Finding the biaxial strain in the (001) plane that gives ZrNbO4 (P-4m2) a chosen in-plane stress

PBEsol calculations in VASP are used to find the biaxial strain in the (001) plane at which the in-plane stress of ZrNbO4 (P-4m2) equals -8.928 GPa to within 0.900 GPa. Runs are available at -1.5, -0.75, +0.75 and +1.5 % and at no other settings.

At +1.5 %, the starting point, the calculation yields 8.586 GPa. The value obtained so far is too high. Since more stretching needs more tensile stress, the next run uses -0.75 %, which gives -4.505 GPa. Drawing a straight line through the last two points puts the target near -1.51 %. We run the closest available setting, -1.5 %, and obtain -9.209 GPa. With this result inside the tolerance, we stop after three runs.